Using PET-OMAD-S in UPET, we look for the biaxial strain in the (001) plane at which the volume per atom of OsO2 (rutile) equals 10.776 Å³ to within 0.020 Å³. Keep in mind that calculations are available only at 0, +1, +2 and +3 %, so the answer has to be one of these settings.

At 0 %, the first calculation yields 10.514 Å³. So far the result is too low. Recall that stretching a crystal usually gives it more volume. Following that, we try +1 % next and obtain 10.645 Å³. A linear estimate from the last two points puts the target near +2.0 %. We take the closest setting, +2 %, and obtain 10.767 Å³. The answer is +2 %: the result there, 10.767 Å³, meets the target. In total, three runs were needed.